## Which of the crystals of three elements has the wanted minimum direct gap?

Using G0W0@PBE calculations in VASP, one crystal at a time, we look among 11 crystals of three elements for a minimum direct gap of 2.02 eV, within 0.10 eV. We start from structures that had already been relaxed with PBE.

The mean atomic mass is already known for every candidate and is listed in the table below.

```json
[
  {"candidate": "PbTiO3 (R3m)", "mean atomic mass (u)": 60.6},
  {"candidate": "ZnBeS2 (P3m1)", "mean atomic mass (u)": 34.6},
  {"candidate": "BaCd2P2 (P-3m1)", "mean atomic mass (u)": 84.8},
  {"candidate": "Sr3SbN (Pm-3m)", "mean atomic mass (u)": 79.7},
  {"candidate": "B2PN (P3m1)", "mean atomic mass (u)": 16.7},
  {"candidate": "InP2N3 (Cm)", "mean atomic mass (u)": 36.5},
  {"candidate": "KAlF4 (I-4m2)", "mean atomic mass (u)": 23.7},
  {"candidate": "NbAlO4 (Cmmm)", "mean atomic mass (u)": 30.6},
  {"candidate": "LaNbO4 (P-4m2)", "mean atomic mass (u)": 49.3},
  {"candidate": "Al2InN3 (P-3m1)", "mean atomic mass (u)": 35.1},
  {"candidate": "CaMg2Sb2 (P-3m1)", "mean atomic mass (u)": 66.4}
]
```

For crystals of three elements, earlier results indicate that mean atomic mass and minimum direct gap mostly run against each other. A higher mean atomic mass tends to mean a smaller value of minimum direct gap, and we let this steer the search. The search opens with Al2InN3, whose minimum direct gap is 3.73 eV. The value lies above the target, so the next candidate should have a higher mean atomic mass. We take LaNbO4, with 49.3 u, and obtain 3.06 eV. From a linear estimate through the last two results, the target should lie at a mean atomic mass near 71.3 u. Of the candidates still open, CaMg2Sb2 at 66.4 u is nearest. It gives 2.02 eV. With this result the search ends, since the crystal matches the target of 2.02 eV.